The task is to find which of 12 films with (110) faces has a work function of 4.06 eV, within 0.03 eV. The work function is calculated for one candidate at a time with PBE in GPAW.

Values of mean nearest-neighbour distance for each candidate, from earlier calculations, are listed below.

```json
[
  {"candidate": "NiSi(110)", "crystal structure": "Pmmn", "film": "8.9 Å", "mean nearest-neighbour distance (Å)": 2.32},
  {"candidate": "Nb3Ag2(110)", "crystal structure": "–", "film": "12 Å, Ag at the surface", "mean nearest-neighbour distance (Å)": 2.84},
  {"candidate": "Al2CoNi(110)", "crystal structure": "Pmm2", "film": "6.5 Å", "mean nearest-neighbour distance (Å)": 2.43},
  {"candidate": "Ti3Mo4(110)", "crystal structure": "C2/m", "film": "12.7 Å", "mean nearest-neighbour distance (Å)": 2.59},
  {"candidate": "TaW2Si2Ge(110)", "crystal structure": "–", "film": "9 Å, Ta at the surface", "mean nearest-neighbour distance (Å)": 2.58},
  {"candidate": "LiInAg2(110)", "crystal structure": "Heusler", "film": "9.4 Å", "mean nearest-neighbour distance (Å)": 2.81},
  {"candidate": "W(110)", "crystal structure": "bcc", "film": "4.5 Å", "mean nearest-neighbour distance (Å)": 2.61},
  {"candidate": "SrB6(110)", "crystal structure": "Pm-3m", "film": "8.9 Å", "mean nearest-neighbour distance (Å)": 1.87},
  {"candidate": "NiSi2(110)", "crystal structure": "fluorite", "film": "5.8 Å", "mean nearest-neighbour distance (Å)": 2.34},
  {"candidate": "AlFe(110)", "crystal structure": "CsCl type", "film": "4.1 Å", "mean nearest-neighbour distance (Å)": 2.57},
  {"candidate": "LiAg2(110)", "crystal structure": "–", "film": "7 Å, Ag at the surface", "mean nearest-neighbour distance (Å)": 2.65},
  {"candidate": "SrCa(110)", "crystal structure": "P4/mmm", "film": "8.6 Å", "mean nearest-neighbour distance (Å)": 3.99}
]
```

In earlier results for films with (110) faces, mean nearest-neighbour distance and work function mostly change in opposite directions. Candidates are chosen accordingly.

For LiInAg2(110), the first candidate, the calculated work function is 3.96 eV. Too low. Moving to a smaller mean nearest-neighbour distance, the next run is LiAg2(110) (mean nearest-neighbour distance 2.65 Å), with a result of 4.05 eV. This crystal is the one sought, and the search ends.